# Tuning the volume per atom of Al3AsP2 (P3m1) by biaxial strain in the (0001) plane

The task is to determine the biaxial strain in the (0001) plane that brings the volume per atom of Al3AsP2 (P3m1) to 22.08 Å³, allowing a deviation of 0.03 Å³. Each run is a SevenNet-0 calculation in SevenNet 0.13.0. Consider only 0, +0.8, +1.6 and +2.4 %, since runs at any other setting are not possible here.

The first run, at 0 %, gives 21.64 Å³.

With the value too low, the next setting is chosen on the side indicated by the fact that stretching a crystal usually gives it more volume. This is +1.6 %, and the result is 22.08 Å³.

This lies within the tolerance, and the search ends.